# Share of Te replaced by Se required for a target lattice parameter a of Mg5HgTe5S (Cm)

At which share of Te replaced by Se does the lattice parameter a of Mg5HgTe5S (Cm) reach 16.163 Å, within 0.050 Å? Calculations with PBEsol in SIESTA 5.4.2 answer this. The accessible settings are limited to 0, 40, 60, 80 and 100 %.

Starting at 80 % gives 15.710 Å. Too low, with no direction known from one run. A second run at 100 % gives 15.486 Å.

The last two runs, joined by a straight line, reach the target at about 40 %. The run at 40 %, the nearest setting, yields 16.159 Å. The result is within the tolerance, so the search stops here, after three runs.